### Which biaxial strain in the (11-20) plane gives AlInO3 (R32) the mean nearest-neighbour distance I want

This page records a search for the biaxial strain in the (11-20) plane that brings the mean nearest-neighbour distance of AlInO3 (R32) to 1.9746 Å (tolerance 0.0005 Å), using PBEsol in VASP 6.6.1. The only settings available for runs are -0.8, 0, +0.8 and +1.6 %.

Starting at 0 %, I get 1.9732 Å.

The result so far is too low. Since stretching a crystal usually moves its atoms apart, I moved to +1.6 %, which gives 1.9757 Å.

A straight line through the last two runs reaches the target at about +0.90 %. The nearest setting available is +0.8 %, which gives 1.9745 Å.

This meets the target of 1.9746 Å within the tolerance, and I stopped after three runs.